### Finding the strain along [110] under uniaxial stress at which ZrAg (P4/nmm) attains a chosen density

This section concerns the strain along [110] under uniaxial stress needed for the density of ZrAg (P4/nmm) to reach 8.12 g/cm³, within a tolerance of 0.01 g/cm³. I ran MEAM calculations in LAMMPS at successive settings. Calculations can be carried out only at the following settings: 0, +1.2, +2.4 and +3.6 %.

I began at 0 % and obtained 8.28 g/cm³.
The value obtained so far was too high. Since stretching a crystal usually lowers its density, I chose +1.2 % as the next setting, which gave 8.23 g/cm³.
A straight line through the last two runs reaches the target at about +3.8 %. The nearest available setting is +3.6 %, which gave 8.12 g/cm³.
The result agrees with the target within the tolerance, and the search was complete after three runs.

Below, each of the runs described above appears in the order in which I performed it.

```
strain (%)	density (g/cm³)
0	8.28
1.2	8.23
3.6	8.12
```